Searching crystals that contain selenium for a wanted effective electron mass

Target: an effective electron mass of 1.231 mₑ, within 0.020 mₑ, among 12 crystals that contain selenium. Calculations are LDA in VASP, one candidate per run. Geometries: relaxed earlier with r2SCAN+D3(BJ), then kept fixed for these calculations. I collected the minimum direct gap of the candidates from earlier calculations:

| candidate | structure | minimum direct gap (eV) |
|---|---|---|
| BiSeI | Pnma | 1.43 |
| In3TeSeS | Cm | 0.36 |
| Sn3Se5S | Cm | 0.66 |
| Ga2TeSe | P6_3mc | 0.39 |
| Ga4TeSe3 | Cm | 0.53 |
| Se2C | Pnma | 2.17 |
| In8Se5S3 | Cm | 0.39 |
| ZrHf3Se3S5 | Pm | 0.68 |
| AgBiP2Se6 | R-3 | 1.22 |
| GaIn2Se3 | P1 | 0.34 |
| WSeS | P-3m1 | 1.63 |
| GaSe | P6_3mc | 0.73 |

Previous results for crystals that contain selenium link a larger minimum direct gap with a larger effective electron mass in most cases, and I choose the next candidate with that in mind. I started with GaSe and got 0.101 mₑ. Too low. I moved to Se2C, whose minimum direct gap is larger (2.17 eV), and got 1.233 mₑ. This is within tolerance, so the search ends here after two runs.